## Crystals of space group P-3m1 that contain arsenic screened for a wanted net spin moment per atom

Among 11 crystals of space group P-3m1 that contain arsenic, we looked for a net spin moment per atom of 1.05 μB, within 0.03 μB. The net spin moment per atom was computed with PBEsol in VASP for one candidate at a time. Earlier calculations provide the mean nearest-neighbour distance for all candidates. The table lists them.

```
candidate,mean nearest-neighbour distance (Å)
KEuNi2As2,2.622
SrEuAu2As2,2.796
KEuAu2As2,2.801
EuCd2As2,2.775
CrFeAs2,2.408
KEuPt2As2,2.726
NbMnAs2,2.471
SrEuAg2As2,2.813
CaMn2As2,2.474
KEuAg2As2,2.810
CrNiAs2,2.415
```

For crystals of space group P-3m1 that contain arsenic, earlier results show that the net spin moment per atom is mostly larger where the mean nearest-neighbour distance is larger. The search made use of this. The first candidate is SrEuAu2As2. Its net spin moment per atom is 1.16 μB. The value is too high. The next candidate, KEuPt2As2, has a smaller mean nearest-neighbour distance of 2.726 Å and gives 1.07 μB. The result lies within the tolerance. This crystal is the one sought for a target of 1.05 μB, found after two runs.